**Hf2TiNiSi8 (Pm): adjusting biaxial strain in the (001) plane to reach a given mean nearest-neighbour distance**

For Hf2TiNiSi8 (Pm) I look for the biaxial strain in the (001) plane that brings the mean nearest-neighbour distance to 2.4528 Å within 0.0007 Å. The runs are PBEsol calculations done in VASP 6.6.1. I can only run calculations at the following settings: 0, +1.5, +3 and +4.5 %.

The run at 0 % comes first and gives 2.4386 Å. The value so far is too low. Since stretching a crystal usually moves its atoms apart, I move to +1.5 %, which gives 2.4404 Å.

That moved toward the target without reaching it. I continue in the same direction to +4.5 % and get 2.4524 Å. This result lies close enough to 2.4528 Å, and the search ends after three runs.